Calculations with SCAN+rVV10 in VASP were performed for one candidate at a time, to identify which of 10 crystals that contain scandium has a formation energy of -0.7315 eV/atom within 0.0600 eV/atom.

The volume per atom of each candidate, taken from earlier calculations, is listed below.

```json
[
  {"candidate": "ScRhS (half-Heusler)", "volume per atom (Å³)": 16.918},
  {"candidate": "ScTaPb2O6 (Pmm2)", "volume per atom (Å³)": 13.634},
  {"candidate": "ScTaSn2O6 (Fm-3m)", "volume per atom (Å³)": 13.226},
  {"candidate": "ScVO4 (I4_1/amd)", "volume per atom (Å³)": 11.675},
  {"candidate": "ScSiTe3 (P-31m)", "volume per atom (Å³)": 30.567},
  {"candidate": "ScRhSe (half-Heusler)", "volume per atom (Å³)": 18.268},
  {"candidate": "ScSiS3 (P-31m)", "volume per atom (Å³)": 21.394},
  {"candidate": "ScRhTe (half-Heusler)", "volume per atom (Å³)": 20.114},
  {"candidate": "ScInSeS (R3m)", "volume per atom (Å³)": 24.285},
  {"candidate": "ScSiSe3 (P-31m)", "volume per atom (Å³)": 24.539}
]
```

For crystals that contain scandium, earlier results indicate that the formation energy tends to be higher when the volume per atom is larger. This was used to select the next candidate.

For ScRhSe, the first candidate, the calculated formation energy is -1.1592 eV/atom.

To raise the result, a candidate with a larger volume per atom was selected: ScSiS3, with 21.394 Å³. It gives -1.4560 eV/atom.

The result for ScSiS3 moved away from the target, contrary to the rule of thumb, so the volume per atom alone does not determine the outcome. The search was continued. To raise the result, a candidate with a larger volume per atom was selected: ScSiSe3, with 24.539 Å³. It gives -1.1856 eV/atom.

The linear estimate from the last two results is a volume per atom of about 29.821 Å³. The closest remaining candidate is ScSiTe3, with 30.567 Å³, and it yields -0.7432 eV/atom.

The result matches the target of -0.7315 eV/atom within the tolerance, so this is the crystal sought.